# Finding the biaxial strain in the (0001) plane that gives GaInSe2 (R3m) a set mean nearest-neighbour distance

At which biaxial strain in the (0001) plane does GaInSe2 (R3m) reach a mean nearest-neighbour distance of 2.5634 Å, within 0.0010 Å? PBE+D3(BJ) calculations in GPAW answer this. Runs are possible only at -2.4, -1.6, -0.8 and 0 %.

The first run, at 0 %, gives 2.5696 Å.

Value too high. Since stretching a crystal usually moves its atoms apart, next: -0.8 %, giving 2.5629 Å.

The target of 2.5634 Å is met within the tolerance, and the search stops here.

Exactly 2.5634 Å would need about -0.740 %, by interpolation between runs.